We look for the strain along [010] under uniaxial stress at which W4TeSe4S3 (Cm) has a density of 8.66 g/cm³, within 0.01 g/cm³, and run r2SCAN+D3(BJ) calculations in VASP 6.6.1 to find it. Runs exist only at the following settings: -1.6, -0.8, 0, +0.8 and +1.6 %.

The first run, at +1.6 %, gives 8.62 g/cm³.

The current value is too low, and stretching a crystal usually lowers its density. The search therefore continues with 0 %, where it finds 8.71 g/cm³.

A straight line through the last two runs reaches the target at about +0.89 %. The nearest available setting is +0.8 %, which gives 8.66 g/cm³.

This lies within the tolerance, so the search stops.